**Finding a crystal of chosen elastic constant C11 among crystals of space group P-6m2**

One candidate at a time, the elastic constant C11 of 11 crystals of space group P-6m2 is calculated with MACE-MPA-0+D3(BJ) in MACE until one comes to 479 GPa within 9 GPa. For each candidate, the volume per atom from earlier calculations is as follows.

```
candidate	volume per atom (Å³)
K2Hg2SbAs	31.1
Hf2SO	13.9
K2Hg2SbP	30.1
ScAlAg2O4	12.5
AlGaIn2S6	20.6
MoTeSe	22.3
InSe	30.2
AlGaB2N4	10.9
Y4As2O3	19.0
Mg2PBr	23.7
ScAlBi2O6	13.7
```

Among crystals of space group P-6m2, a larger volume per atom has mostly gone with a lower elastic constant C11 in earlier results. The choice follows this. Candidate one is K2Hg2SbAs: 76 GPa. That is too low. The next candidate has a smaller volume per atom: ScAlAg2O4 (12.5 Å³), which gives 232 GPa. The last result is too low, so a crystal with a smaller volume per atom comes next: AlGaB2N4, at 10.9 Å³. It gives 479 GPa. AlGaB2N4 meets the target with 479 GPa, after three runs.